To find the pressure that gives Al2GaSb2As (Imm2) a volume per atom of 24.649 Å³ (within 0.100 Å³), I ran a series of PBEsol calculations in Quantum ESPRESSO 7.5. The set of settings is fixed at 0, 1.5, 3, 4.5 and 6 GPa, and runs outside that set are not possible.

At 4.5 GPa the result is 25.073 Å³. The value so far is too high. Since pressure lowers the volume per atom, the next setting to try is 6 GPa, which gives 24.608 Å³. That is within tolerance of the target, so the search stops here. Exactly 24.649 Å³ would lie at about 5.87 GPa, judging by interpolation between the runs.